We looked among 15 films with (11-20) faces for one whose ionisation energy came to 4.7 eV, within 0.1 eV, calculating one candidate after another with PBEsol in VASP 6.6.1. Below are the candidates together with their band gap, as found in earlier calculations.

| candidate | crystal structure | film | band gap (eV) |
|---|---|---|---|
| Zn3SeS2(11-20) | R3m | 5.8 Å | 2.520 |
| InN(11-20) | wurtzite | 3.5 Å | 1.088 |
| Al3Ga2Sb4As(11-20) | R3m | 4.3 Å | 1.305 |
| Al3InN4(11-20) | P3m1 | 8.0 Å | 1.405 |
| CuAgI2(11-20) | P3m1 | 4.3 Å | 2.127 |
| ZrZnO3(11-20) | R3c | 7.9 Å | 3.196 |
| MgCdTeS(11-20) | R3m | 6.5 Å | 1.914 |
| MgHgTeSe(11-20) | P3m1 | 4.4 Å | 2.063 |
| AlInCdO4(11-20) | R3m | 5.0 Å | 0.986 |
| Cd2SeS(11-20) | P3m1 | 6.3 Å | 1.885 |
| Al2GaN3(11-20) | P-3m1 | 5.8 Å | 0.219 |
| GaInN2(11-20) | R3m | 6.7 Å | 0.861 |
| Ga2InAs3(11-20) | P3m1 | 8.2 Å | 0.992 |
| ZnAlPS(11-20) | R3m | 13.4 Å | 1.686 |
| ZnS(11-20) | wurtzite | 7.6 Å | 2.731 |

Earlier results for films with (11-20) faces showed that those with a larger band gap mostly had a higher ionisation energy, and this guided the choice.

1. InN(11-20) was calculated first. Its ionisation energy came to 5.5 eV.
2. The value was too high, pointing to a smaller band gap. The next candidate, Al2GaN3(11-20) with 0.219 eV, gave 4.7 eV.

That was close enough to 4.7 eV, so this crystal was the one the search had been looking for. It took two runs.